# Selecting a crystal by change in volume per atom among bismuth-doped crystals that contain tin

Among 13 bismuth-doped crystals that contain tin, a crystal with a change in volume per atom of 0.37 %, within 0.08 %, is sought. Each change in volume per atom comes from a PET-OMAD-S calculation in UPET, done one candidate after another. Values of the distance to the site's neighbours from earlier calculations are collected below for all candidates.

| candidate | crystal structure | defect | mean distance to neighbours (Å) |
|---|---|---|---|
| Si3Ge2SnC2 | R3m | Bi-doped, cell of 32 atoms | 2.31 |
| Si7Ge3Sn2 | P3m1 | Bi-doped, cell of 36 atoms | 2.65 |
| SnPbTeSe | R3m | Bi-doped, cell of 28 atoms | 3.13 |
| ZnSnTeSe | R3m | Bi-doped, cell of 28 atoms | 3.01 |
| Sn2TeS | R-3m | Bi-doped, cell of 28 atoms | 2.99 |
| Ti2Sn | P6_3/mmc | Bi-doped, cell of 36 atoms | 2.93 |
| Sn3TeSe2 | P-3m1 | Bi-doped, cell of 24 atoms | 3.09 |
| Ba2TaSnO6 | P4/mmm | Bi-doped, cell of 40 atoms | 2.27 |
| IrSn2 | fluorite | Bi-doped, cell of 24 atoms | 2.80 |
| Nb3Sn | Pm-3n | Bi-doped, cell of 32 atoms | 2.97 |
| SiGeSnN4 | Cm | Bi-doped, cell of 28 atoms | 2.18 |
| Ge11Sn | P3m1 | Bi-doped, cell of 48 atoms | 2.71 |
| GeSn4Te4Se | Cm | Bi-doped, cell of 30 atoms | 3.14 |

In earlier results for bismuth-doped crystals that contain tin, crystals with a larger distance to the site's neighbours mostly show a smaller change in volume per atom, and the candidates are chosen accordingly.

The first candidate is Bi-doped SnPbTeSe, with a change in volume per atom of −0.13 %. Too low. Next comes Bi-doped Ti2Sn, whose distance to the site's neighbours is smaller at 2.93 Å, and it gives 0.52 %. A straight line through the last two results puts the target at a distance to the site's neighbours of about 2.98 Å. Of those left, Bi-doped Nb3Sn comes nearest (2.97 Å), and it gives 0.38 %. The search is complete, since this crystal's result is within the tolerance.